The aim of this search is to find which of 10 crystals with the cubic perovskite structure has a band gap of 5.913 eV, within 0.300 eV. The band gap is calculated for one candidate at a time with TASK in VASP 6.6.1. Structural relaxation had been carried out in advance with r2SCAN, and the resulting geometries were used as given.

The known values of mean atomic mass for the candidates are collected in the table below.

```
candidate,mean atomic mass (u)
TiPbSe3,98.4
KTaO3,53.6
ZnAgF3,46.0
ZnTlF3,65.4
BaSnO3,60.8
BaZrO3,55.3
RbZnF3,41.6
BaNbO3,55.6
KZnF3,32.3
PbTiO3,60.6
```

Among crystals with the cubic perovskite structure, earlier results indicate that a higher mean atomic mass mostly goes with a smaller band gap. The selection of candidates is guided accordingly. The first candidate is KZnF3, whose band gap comes out as 6.383 eV. Because the result is too high, a candidate with a higher mean atomic mass followed, namely RbZnF3 with 41.6 u. The calculated value is 6.256 eV. Joining the last two results by a straight line gives a mean atomic mass of about 66.7 u for the target. Among those left, ZnTlF3 (65.4 u) is nearest, and its result was 6.002 eV. As this agrees with the target of 5.913 eV, the crystal in question is the one sought, found after three runs.